Finding the biaxial strain in the (0001) plane that gives LiTaO3 (R3c) a set mean nearest-neighbour distance

The task: find the biaxial strain in the (0001) plane that gives LiTaO3 (R3c) a mean nearest-neighbour distance of 1.9500 Å, within 0.0020 Å. We calculate with PBEsol in the unnamed plane-wave code. Our data set gives results at -1.2, 0, +1.2 and +2.4 % only.

Run one uses 0 % and yields 1.9400 Å.

Here stretching a crystal usually moves its atoms apart. Our result is too low, so +1.2 % is the sensible next step. It yields 1.9507 Å.

That is close enough to 1.9500 Å, and we stop here after two runs.